Searching among crystals of space group Cm for a given mean nearest-neighbour distance

Which of 9 crystals of space group Cm has a mean nearest-neighbour distance of 2.23 Å, to within 0.01 Å? The mean nearest-neighbour distance is calculated with SevenNet-0 in SevenNet 0.13.0, one candidate at a time.

For every candidate the mean atomic mass is known beforehand, as listed here.

```
candidate	mean atomic mass (u)
HfNb2GeO8	47
LaYTa2O8	60
Ta2NbN3	83
Mg2Zn2CdO5	37
Mg2Al3InO8	27
YAlGaN3	38
Ta3MoO8	64
Ga3InSb2AsP	84
Al2Ga3InN6	38
```

In earlier results for crystals of space group Cm, those with a higher mean atomic mass have mostly had a larger mean nearest-neighbour distance, so we choose candidates with this in mind.

The search opens with LaYTa2O8, which gives 2.00 Å.

Too low, so a higher mean atomic mass is wanted. We take Ga3InSb2AsP (84 u), which yields 2.52 Å.

To bring the value down, we move to Ta3MoO8, whose mean atomic mass of 64 u is lower. Its result is 1.97 Å.

The target has not been reached, and so the next choice is Ta2NbN3, with a higher mean atomic mass (83 u). This gives 2.22 Å.

That matches the target of 2.23 Å, so this crystal is the one sought.